Mean nearest-neighbour distance across crystals of space group Fmmm

Goal: find, among 11 crystals of space group Fmmm, a crystal whose mean nearest-neighbour distance is 2.47 Å within 0.03 Å. Calculations use PET-OMat-S in UPET 0.3.1, one candidate at a time.

Candidates and their known mean atomic mass:

```
candidate  mean atomic mass (u)
SrLi2PbN2                 56.12
TaNb4                    110.51
Fe4Co                     56.46
InTlAsBr                 118.51
Fe3Co2                    57.08
Mn2Fe3                    55.48
AgMo4                     98.33
FeNiB                     41.78
AlW2                     131.55
CrFeB                     39.55
CoNiB                     42.81
```

Guiding the choice: in earlier results for crystals of space group Fmmm, those with a higher mean atomic mass mostly had a larger mean nearest-neighbour distance. For Mn2Fe3, the first candidate, the calculated mean nearest-neighbour distance is 2.43 Å. With the value too low, Fe3Co2 comes next for its higher mean atomic mass of 57.08 u, and it gives 2.45 Å. Close enough to 2.47 Å. This crystal is the one, found after two runs.